Among 14 crystals that contain silicon, I look for one whose formation energy is -3.008 eV/atom within 0.100 eV/atom. Each candidate gets its own SevenNet-0 calculation in SevenNet 0.13.0.

From earlier calculations I already have the mean nearest-neighbour distance for every candidate:

| candidate | structure | mean nearest-neighbour distance (Å) |
|---|---|---|
| NiSi2 | fluorite | 2.35 |
| ZrSiO4 | P2 | 1.73 |
| ZrTaSiC | R3m | 2.36 |
| TiSiPb2O6 | P4/mmm | 2.03 |
| SiGeO4 | P-42_1m | 1.80 |
| Y2HfSiO7 | Cm | 1.87 |
| ZrSiO4 | P-42_1m | 1.85 |
| Ti3SiO8 | C2/m | 1.87 |
| TiSi2O6 | P-3m1 | 1.88 |
| Si3Ge3N8 | R3 | 1.77 |
| Si5Ge6C | P3m1 | 2.32 |
| Y2SiGe | Amm2 | 2.78 |
| ZrNbSi4 | P2/c | 2.61 |
| Si2GeC | R3m | 2.02 |

Earlier results for crystals that contain silicon show that those with a larger mean nearest-neighbour distance mostly have a higher formation energy. I use this to choose the next candidate.

The search begins with ZrTaSiC. Its formation energy is -0.692 eV/atom.

The result is above the target. Next is Si3Ge3N8, with a smaller mean nearest-neighbour distance of 1.77 Å, which gives -0.543 eV/atom.

The result for Si3Ge3N8 moved away from the target, against the rule of thumb, so the mean nearest-neighbour distance is not all that counts. I continue the search. Since the result is too high, we go to a smaller mean nearest-neighbour distance: ZrSiO4 (P2), at 1.73 Å, gives -2.975 eV/atom.

This crystal meets the target, and I end the search.